# Selection of a crystal with a target formation energy from crystals of space group R3c

Among 12 crystals of space group R3c, the one with a formation energy of -3.13 eV/atom, within 0.10 eV/atom, is sought. The formation energy is calculated with PBE in GPAW for one candidate at a time. Below, each candidate is listed with its volume per atom from earlier calculations.

```
candidate  volume per atom (Å³)
ZnSiS3                     17.3
AgOsS3                     18.1
ScGaO3                     11.1
LiBiO3                     12.1
ScInO3                     12.5
AlInSe3                    23.6
LiTaO3                     10.9
AlBiO3                     11.5
AlGaS3                     18.2
ScAlO3                     10.1
ZnSiTe3                    26.9
MgHfO3                     11.7
```

Earlier results for crystals of space group R3c show that those with a larger volume per atom mostly have a higher formation energy. This is used to guide the choice of candidates.

1. As the first candidate, AlBiO3 is calculated, and its formation energy comes out as -2.03 eV/atom.
2. The last result exceeds the target. A candidate with a smaller volume per atom is therefore calculated: ScAlO3 (10.1 Å³), which yields -3.20 eV/atom.

This is within the tolerance around the target of -3.13 eV/atom, so this crystal is the one sought. The search is ended after two runs.